The task is to find the pressure at which ScAs (rock salt) has a longitudinal speed of sound of 5.86 km/s, to within 0.04 km/s. The answer is sought through PBEsol calculations in VASP. Calculations are available at the following settings only: 0, 5, 10 and 15 GPa.

A first run at 5 GPa gives 6.13 km/s. With the value too high and only one run available, the direction is unknown, and a second run at 0 GPa returns 5.83 km/s. This falls within the tolerance of the target, so the search ends.